This search identifies, among 15 crystals that contain zinc, a crystal whose maximum zone-centre phonon frequency without LO shift equals 194.0 cm⁻¹ within 20.0 cm⁻¹, calculating one candidate at a time (PBE, VASP).

Earlier calculations give the volume per atom of each candidate:

| candidate | structure | volume per atom (Å³) |
|---|---|---|
| Mg3ZnSe4 | P-43m | 26.07 |
| Mg2ZnO3 | P-6m2 | 11.51 |
| Mg2ZnCdO4 | P3m1 | 13.37 |
| Mg2ZnCdS4 | P3m1 | 23.06 |
| ZnCO3 | R-3c | 9.81 |
| Zn3Be3Se2S4 | Cm | 18.26 |
| ZnSnTe2 | P4/mmm | 26.48 |
| MgZnO2 | R3m | 12.28 |
| ZnGeAs2 | I-42d | 23.53 |
| ZnHgSe2 | P6_3mc | 27.08 |
| Mg3Zn2CdS6 | P3m1 | 22.57 |
| ZnGeO2 | R-3m | 11.89 |
| Zn3HgTe2Se2 | P3m1 | 28.26 |
| ZnF2 | fluorite | 10.94 |
| Zn5TeC2 | P-62m | 17.09 |

For crystals that contain zinc, earlier results link a larger volume per atom mostly to a lower maximum zone-centre phonon frequency without LO shift. This guides the selection.

First, Mg2ZnCdO4 is calculated: 595.0 cm⁻¹.

The result exceeds the target. Next is Mg3Zn2CdS6, with a larger volume per atom of 22.57 Å³, which yields 393.5 cm⁻¹.

Too high. A larger volume per atom is needed, so ZnHgSe2 (volume per atom 27.08 Å³) is calculated, giving 214.2 cm⁻¹.

The linear estimate is a volume per atom of about 27.59 Å³. Zn3HgTe2Se2, whose volume per atom is 28.26 Å³, comes nearest and gives 204.9 cm⁻¹.

This crystal meets the target of 194.0 cm⁻¹, ending the search after four runs.